The aim is to find, among 10 crystals of space group C2/m, a crystal whose effective electron mass comes to 0.50 mₑ within 0.02 mₑ. The effective electron mass of one candidate at a time is calculated with PBE in GPAW. The calculations start from crystal structures that had previously been relaxed with PBEsol.

Values of the minimum direct gap for all candidates, taken from earlier calculations, appear in the following table.

```
candidate   minimum direct gap (eV)
MgGeO3                        3.002
Al2O3                         4.969
ScAlO3                        4.446
Sb3Se4Br                      0.768
ZnSnO3                        0.781
AlInCu2O4                     1.234
Hf2In2O7                      2.740
YSc2Al3N6                     0.727
Bi3Se4Br                      1.029
Al3Cu2AgO6                    2.205
```

For crystals of space group C2/m, earlier results show that the minimum direct gap and the effective electron mass mostly rise together, with a larger minimum direct gap usually meaning a larger effective electron mass. This pattern guided which candidates were tried.

Calculating Bi3Se4Br first yields an effective electron mass of 0.41 mₑ. To bring the value up, the search turns to Al3Cu2AgO6, which has a larger minimum direct gap of 2.205 eV. Its result is 0.63 mₑ. Drawing a straight line through the two most recent results places the target near a minimum direct gap of 1.510 eV. The nearest remaining candidate is AlInCu2O4 (1.234 eV), which yields 0.53 mₑ. The search ended after three runs without a match. Taken together, the results so far and the rule that guided the search point to a crystal with a minimum direct gap between 1.029 eV and 1.234 eV, but none of the untried candidates falls in that range. The closest result was that of AlInCu2O4, at 0.53 mₑ.